The aim is to find the biaxial strain in the (001) plane at which NbSiAs (P4/nmm) has a mean nearest-neighbour distance of 2.606 Å, to within 0.003 Å. The runs use PET-OMat-S in UPET. We can only run the calculations at -3.6, -2.4, -1.2 and 0 %.

First setting: 0 %. Result: 2.625 Å. Our value is too high, and stretching a crystal usually moves its atoms apart. The search therefore moves to −1.2 %, where we get 2.607 Å. This is within the tolerance, so the search ends here.